Finding one of the crystals that contain scandium with the wanted band gap

We have been working through 12 crystals that contain scandium to find one with a band gap of 3.44 eV, within 0.10 eV, by calculating the band gap of each candidate in turn with PBEsol in GPAW 26.7.0. The formation energy of each candidate is known from earlier calculations and is listed in the table below.

| candidate | structure | formation energy (eV/atom) |
|---|---|---|
| ScGaGeTe4 | I-4m2 | -0.405 |
| ScAlO3 | Pnma | -3.345 |
| ScTaSi2O8 | I-4m2 | -2.990 |
| Sc2FeCoO6 | R3 | -2.290 |
| Sc3BiSe2O4 | Amm2 | -2.447 |
| CsKScAgCl6 | P4/nmm | -1.826 |
| ScFeGe | P-62m | -0.618 |
| ScAl2N3 | P3m1 | -1.433 |
| ScTaCd2O6 | P4/mmm | -2.097 |
| Sc6CdB2Sb | P4/mmm | -0.481 |
| SrScB4C4 | P4/m | -0.312 |
| LaScInBiO6 | Pm | -2.356 |

Among crystals that contain scandium, a higher formation energy has generally gone together with a smaller band gap in earlier results, so the search was steered accordingly. We began with SrScB4C4 and obtained a band gap of 0.00 eV. The result was too low. We therefore chose a candidate with a lower formation energy, Sc3BiSe2O4 with -2.447 eV/atom, and obtained 1.01 eV. Since the value lay below the target, the next candidate was ScAlO3, which has a lower formation energy of -3.345 eV/atom, and its calculation returned 4.62 eV. Following a straight line through the previous two results, we looked for a formation energy near -3.051 eV/atom. The best match left was ScTaSi2O8, with -2.990 eV/atom, and it gave 3.64 eV. Taken together, the results so far and the rule that guided the search place the wanted crystal at a formation energy between -2.990 eV/atom and -2.447 eV/atom, yet none of the untried candidates falls in that range, so the search ends here without a match. The closest result was that of ScTaSi2O8, at 3.64 eV.